The question is which thickness of a film with (10-10) faces brings the electron affinity of ZnO (wurtzite) to 4.75 eV, within 0.02 eV. Calculations with PBEsol in SIESTA answer it. Runs are possible only at 5.7, 8.5, 11.4 and 14.2 Å.

At 8.5 Å, the first result is 4.53 eV.

The value falls short of the target. One run cannot show which way to go. A second run at 11.4 Å gives 4.64 eV.

The last step went the right way, but not far enough. The next run goes further, to 14.2 Å. It gives 4.74 eV.

The value falls inside the tolerance. The search took three runs in all.